**Searching crystals of space group P31m for a target estimated Vickers hardness**

This part records a search among 11 crystals of space group P31m for an estimated Vickers hardness of 16.2 GPa, within 0.5 GPa. Each candidate was calculated on its own with PBEsol in the unnamed plane-wave code. Each candidate's bulk modulus is known from earlier calculations and is given in the following table.

| candidate | bulk modulus (GPa) |
|---|---|
| AlGa5N6 | 191 |
| B6PN5 | 319 |
| Al5GaN6 | 199 |
| Al3Ga2InP6 | 83 |
| Ga6P5N | 95 |
| In6As5N | 63 |
| AlGa2In3P6 | 74 |
| AlGa2In3As6 | 61 |
| In6AsN5 | 115 |
| AlGa2In3N6 | 157 |
| Al3In3Sb2As3P | 59 |

The choice of candidates follows earlier results for crystals of space group P31m: there, those whose bulk modulus is higher mostly have an estimated Vickers hardness that is higher as well.

For the first candidate, In6As5N, I obtained 4.1 GPa.

That is too low, so I moved to a crystal with a higher bulk modulus: AlGa2In3N6, at 157 GPa. It gave 10.9 GPa.

A linear estimate from the last two results points to a bulk modulus of about 230 GPa. Among those left, Al5GaN6 with 199 GPa comes closest, and its result was 17.6 GPa.

Following a straight line through the last two results leads to a bulk modulus of about 190 GPa. I ran AlGa5N6, the nearest remaining candidate at 191 GPa, and obtained 16.4 GPa.

With this result within the tolerance, the search is over after four runs, and this is the crystal I was after.